Question: which of 12 crystals of three elements has an elastic constant C12 of 180.78 GPa, within 5.00 GPa? We calculate the elastic constant C12 with LDA in GPAW 26.7.0, one candidate at a time. For every candidate, the volume per atom is available from earlier calculations. They are listed below.

| candidate | volume per atom (Å³) |
|---|---|
| ZnHg3Te4 (P-4m2) | 31.5 |
| KYO2 (R-3m) | 15.1 |
| Al3InSb4 (P-4m2) | 29.5 |
| GaAlAs2 (P3m1) | 22.4 |
| Zn2AgAu (Heusler) | 14.7 |
| ZnGeP2 (I-42d) | 19.2 |
| MgNiAs (half-Heusler) | 15.1 |
| Mg2PI (R-3m) | 22.4 |
| BaNaAs (P-6m2) | 29.1 |
| TiTaCu2 (Heusler) | 13.9 |
| TiSi3Ge4 (P-43m) | 21.8 |
| Al3SbAs2 (I-4m2) | 24.3 |

The choice is guided by earlier results for crystals of three elements, in which a larger volume per atom mostly meant a lower elastic constant C12.

The first run, for GaAlAs2, gives 51.98 GPa. The value falls short. A smaller volume per atom should help, so Zn2AgAu, at 14.7 Å³. It gives 143.03 GPa. The result is below the target, so we move to a smaller volume per atom. TiTaCu2 has 13.9 Å³ and gives 182.72 GPa. This is the crystal that was sought, with a value matching 180.78 GPa.